The task is to find, among 10 crystals of space group P3m1 that contain nitrogen, one with a longitudinal speed of sound of 6.5 km/s within 0.1 km/s. Candidates are calculated one by one with PET-OMat-S+D3(BJ) in UPET.

Known values of the mean atomic mass for all candidates:

```
candidate   mean atomic mass (u)
AlBN2                       16.5
Ga2InN3                     49.4
YScInN3                     48.5
GaInN2                      53.1
GaAlN2                      31.2
ScAlGaN3                    30.6
Sc2Ga3InN6                  41.5
AlGa2In3N6                  49.6
InAlN2                      42.5
YScAlN3                     33.8
```

The search is guided by a trend seen in earlier results for crystals of space group P3m1 that contain nitrogen: where the mean atomic mass is higher, the longitudinal speed of sound is mostly lower.

The first candidate is GaInN2, with a longitudinal speed of sound of 6.2 km/s. The value is too low. With a lower mean atomic mass of 49.6 u, AlGa2In3N6 is next and gives 6.3 km/s. A linear estimate from the last two results points to a mean atomic mass of about 42.6 u. The closest remaining candidate is InAlN2, at 42.5 u, which gives 7.0 km/s. By a linear estimate, the target lies at a mean atomic mass of about 47.6 u. The next candidate is YScInN3, nearest at 48.5 u, with a result of 7.0 km/s. Since the value lies above the target, Ga2InN3 is chosen next for its higher mean atomic mass of 49.4 u. It yields 6.4 km/s. Its result meets the target of 6.5 km/s within the tolerance, and the search among the crystals ends.